For Sc2Hg3Sb4 (P-43m), the strain along [110] under uniaxial stress is adjusted until the band gap comes to 0.33 eV, within 0.01 eV. The band gap is calculated with vdW-DF2 in SIESTA 5.4.2. The structures used here come from an earlier relaxation with r2SCAN. Runs are available only at 0, +1.2, +2.4 and +3.6 %.

The first setting is 0 %. It gives 0.39 eV. The starting setting was the most extreme one available. Its value exceeded the target. Settings on the far side do not exist, so the search moved the other way. With +1.2 %, the value is 0.36 eV. A straight line through the last two runs reaches the target at about +2.4 %. The nearest available setting is +2.4 %. It gives 0.33 eV. No further runs are needed. The tolerance is met.